Which share of Al replaced by Ga gives the wanted density for Al3SbAs2 (Imm2)

I want the share of Al replaced by Ga at which the density of Al3SbAs2 (Imm2) reaches 5.1 g/cm³, within 0.1 g/cm³. I calculate it with r2SCAN in the unnamed plane-wave code. I have no settings other than 0, 16.7, 50, 83.3 and 100 % to work with.

The first run, at 0 %, gives 3.9 g/cm³. Since the first run sat at an extreme setting and gave too low a value, only one direction is left to search. The next run used 50 %. It gave 4.6 g/cm³.

The last two points, joined by a straight line, put the target near 86 %. Closest available: 83.3 %. It gives 5.1 g/cm³. That is within the tolerance, so I stop here.